Here 13 crystals with the rock-salt structure are searched for a band gap of 3.95 eV, within 0.20 eV, with one candidate at a time calculated by WC in Quantum ESPRESSO.

The mean nearest-neighbour distance of each candidate is known from earlier calculations and is listed below.

```
candidate  mean nearest-neighbour distance (Å)
PbTe                                      3.22
SrO                                       2.56
VN                                        2.04
KBr                                       3.29
RbBr                                      3.43
BAs                                       2.30
NaBr                                      2.98
TiC                                       2.15
AlSb                                      2.85
LaTe                                      3.20
CsBr                                      3.61
CsI                                       3.83
LiBr                                      2.71
```

Since earlier results for crystals with the rock-salt structure show a larger mean nearest-neighbour distance mostly going with a larger band gap, the candidates are chosen accordingly.

The search starts with CsBr, which gives 4.42 eV.

That is too high, so a crystal with a smaller mean nearest-neighbour distance comes next: RbBr, whose mean nearest-neighbour distance is 3.43 Å. It gives 4.28 eV.

A straight line through the last two results puts the target at a mean nearest-neighbour distance of about 3.01 Å. Of those left, NaBr comes nearest (2.98 Å), and it gives 4.05 eV.

Since this is within the tolerance of the target value, this crystal is the one that was looked for, found after three runs.